Screening chlorine-doped crystals by change in volume per atom

Which of the 12 chlorine-doped crystals has a change in volume per atom of 5.1 %, give or take 0.2 %? I checked one candidate at a time with r2SCAN calculations in the unnamed plane-wave code. I have listed the distance to the site's neighbours for every candidate below, as known from earlier calculations.

| candidate | crystal structure | defect | mean distance to neighbours (Å) |
|---|---|---|---|
| ZrTe | WC type | Cl-doped, cell of 36 atoms | 2.88 |
| Ni3P | I-4 | Cl-doped, cell of 32 atoms | 2.41 |
| GeO2 | P4_2/mnm | Cl-doped, cell of 24 atoms | 2.28 |
| Ni2SiO4 | spinel | Cl-doped, cell of 28 atoms | 2.12 |
| ZnAg2GeSe4 | I-4 | Cl-doped, cell of 32 atoms | 2.71 |
| CdHgTeS | P-4m2 | Cl-doped, cell of 32 atoms | 2.98 |
| Nb2Cr2CN | P4mm | Cl-doped, cell of 24 atoms | 2.38 |
| Cu2SiS3 | Cmc2_1 | Cl-doped, cell of 36 atoms | 2.62 |
| CuAsS | Pnma | Cl-doped, cell of 24 atoms | 2.54 |
| Ti3O | P-31c | Cl-doped, cell of 48 atoms | 2.30 |
| MgCu2SiS4 | Pmn2_1 | Cl-doped, cell of 32 atoms | 2.53 |
| ZnCuO2 | P3m1 | Cl-doped, cell of 36 atoms | 2.39 |

To choose, I relied on what earlier results show for chlorine-doped crystals: where the distance to the site's neighbours is larger, the change in volume per atom is mostly smaller.

Starting with Cl-doped Ni3P, I got a change in volume per atom of 1.7 %.

With the result too low, Cl-doped Ni2SiO4 came next because of its smaller distance to the site's neighbours (2.12 Å). It gave 5.1 %.

This one fits, and the search ended after two runs.